### The lattice parameter a of K2SnO3 (Pnma) as a function of the share of Sn replaced by Si

At what share of Sn replaced by Si does the lattice parameter a of K2SnO3 (Pnma) come to 5.822 Å, within a tolerance of 0.040 Å? This is settled by calculations at the SevenNet-0+D3(BJ) level in SevenNet. Calculations are, however, available only at 0, 25, 50, 75 and 100 %, so the answer must be drawn from these settings alone.

We begin at 75 %, which gives 5.191 Å. As the value is below the target and the direction is not yet known, a second point is taken at 50 %, giving 5.437 Å. Drawing a straight line through the two most recent results, one expects the target at roughly 11 %. At 0 %, the nearest available setting, the value is 5.809 Å. This falls within the tolerance, and the search concludes after three runs.